The task is to find, among 13 crystals that contain indium, a crystal whose mean nearest-neighbour distance is 2.34 Å to within 0.04 Å. I run LDA calculations in CP2K for one candidate after another. The table below gives the mean atomic mass of each candidate, which is known in advance.

```
candidate            mean atomic mass (u)
Al3InP4 (P-43m)                        40
AlGaInSb2P (C222_1)                    81
InSnBr3 (Pnma)                         95
ScInPI (P4mm)                          79
Y2GaInO6 (P-6m2)                       46
Ga2InP3 (P3m1)                         58
MgGaInO4 (Imma)                        39
InTl (R-3m)                           160
InB6Sb5P2 (R3m)                        61
InSe (I4/mcm)                          97
In2Ag2Sn (Cm)                         113
In2IBr (Amm2)                         109
AlIn3As2P2 (Cmm2)                      73
```

I choose the next candidate using a trend from earlier results: in crystals that contain indium, a higher mean atomic mass mostly comes with a larger mean nearest-neighbour distance.

I begin the search with ScInPI and obtain a mean nearest-neighbour distance of 2.80 Å. Too high, so the next candidate should have a lower mean atomic mass. I pick Al3InP4, with 40 u, which gives 2.38 Å. This is the crystal I was looking for, so the search ends here.